Identifying which of the crystals of two elements meets a set elastic constant C11

Among 12 crystals of two elements, a crystal with an elastic constant C11 of 75.99 GPa, within 10.00 GPa, was sought. Candidates were calculated one after another using MACE-MPA-0 in MACE.

Values of volume per atom for each candidate, taken from earlier calculations, were as follows.

```
candidate,volume per atom (Å³)
AuPd (P4/mmm),16.765
MnW3 (Pm-3n),14.832
LiIn (CsCl type),19.539
AcN (wurtzite),25.057
TiMo3 (R-3m),15.870
Co3Te4 (Fd-3m),21.068
InAs (wurtzite),29.736
GeC (zinc blende),12.360
Ni3Ru4 (I4/mmm),12.826
GaIr (CsCl type),14.211
BaB6 (Pm-3m),10.972
MgO (zinc blende),12.195
```

The choice was guided by earlier results for crystals of two elements: in most of them, a larger volume per atom came with a lower elastic constant C11.

1. The first candidate was BaB6, with an elastic constant C11 of 368.85 GPa.
2. The value was too high. The search moved to a larger volume per atom with AcN (25.057 Å³), which gave 103.92 GPa.
3. Since the last result exceeded the target, InAs was tried next, as its volume per atom of 29.736 Å³ was larger. It gave 82.61 GPa.

Its result lay close enough to the target of 75.99 GPa, so this was the crystal that was looked for.